### Which of the crystals of space group Immm has the wanted shear modulus?

Out of 14 crystals of space group Immm, which one has a shear modulus of 121 GPa (within 4 GPa)? To find out, we calculated the shear modulus for the candidates one after the other, using SevenNet-l3i5 in SevenNet.

For each candidate, the mean nearest-neighbour distance is known from previous calculations:

```
candidate	mean nearest-neighbour distance (Å)
Fe4Ni3	2.503
AlMo3	2.711
Ti2SiGeO8	1.858
CaHf4Zn2SnO12	2.116
Si3SnO8	1.812
Y3Sb2As	3.003
LaSc2S3	2.630
Zr2ZnNiGe2	2.608
Al3GaTe3Se	2.779
TiSiSn2O8	1.891
HfSiSn2O8	1.927
MoPb3O8	2.054
Zr3GeO8	2.006
Al2GaInTe3Se	2.848
```

Our choice was guided by earlier results for crystals of space group Immm, where those with a larger mean nearest-neighbour distance mostly have a lower shear modulus.

First we calculated Al3GaTe3Se: 30 GPa. The result is too low. Si3SnO8, with a mean nearest-neighbour distance of 1.812 Å, is a candidate with a smaller mean nearest-neighbour distance, and it gives 136 GPa. The linear estimate from the last two results is a mean nearest-neighbour distance of about 1.949 Å. We chose HfSiSn2O8, the nearest of those left at 1.927 Å, and got 89 GPa. Following a straight line through the last two points, the target should be at a mean nearest-neighbour distance of roughly 1.849 Å. Ti2SiGeO8 (1.858 Å) is the closest remaining candidate, and it gives 119 GPa. This crystal fits the target of 121 GPa, and the search ends after four runs.